### C (Ia-3): biaxial strain in the (110) plane required for a given mean nearest-neighbour distance

This search determined the biaxial strain in the (110) plane at which the mean nearest-neighbour distance of C (Ia-3) equalled 1.4666 Å within 0.0010 Å, using SCC-DFTB in DFTB+. At no setting other than -2.4, -1.2, 0, +1.2 and +2.4 % was a run possible.

A first calculation at 0 % yielded 1.4713 Å. The value so far was too high. Since stretching a crystal usually moves its atoms apart, the next run used -2.4 %, which gave 1.4613 Å. A linear estimate from the last two runs gave about -1.1 %, and the calculation was therefore made at -1.2 %, the nearest setting, yielding 1.4662 Å. With this value inside the tolerance, the search was complete after three runs.